Finding the biaxial strain in the (0001) plane that gives LaLuO3 (P3m1) a chosen minimum direct gap

The task is to find the biaxial strain in the (0001) plane at which LaLuO3 (P3m1) has a minimum direct gap of 6.25 eV, within 0.01 eV, using HSE06@PBE in GPAW 26.7.0. Relaxation of the structures was done separately, with PBE. The choice is limited to -2.4, -1.6, -0.8 and 0 %, since runs are possible only there.

A first run at 0 % yields 6.07 eV. Too low at the end of the range: the first run leaves only one side to search. Running -1.6 % next gives 6.19 eV. Through the last two results, a straight line meets the target at about -2.40 %, so the next run is at -2.4 %. It gives 6.26 eV. That is close enough to 6.25 eV. The search needed three runs in all.